The question is at which strain along [11-20] under uniaxial stress the band gap of BN (P6_3/mmc) reaches 4.148 eV, within 0.007 eV. Calculations with r2SCAN in VASP are used to answer it. All calculations start from geometries relaxed with rev-vdW-DF2. Calculations could be carried out only at the following settings: -2, -1, 0, +1 and +2 %.

The initial run at −2 % returned 4.200 eV. Because the first run was made at the extreme setting and its result was too high, the search can proceed in one direction only. The run at −1 % followed and gave 4.174 eV. The last two results, joined by a straight line, indicate roughly 0.0 %. At 0 %, the closest setting, the result was 4.149 eV. The result agrees with the target of 4.148 eV within the tolerance, so no further runs are needed. The search took three runs.

All runs mentioned so far are summarised below, in the order they were made.

| strain (%) | band gap (eV) |
|---|---|
| −2 | 4.200 |
| −1 | 4.174 |
| 0 | 4.149 |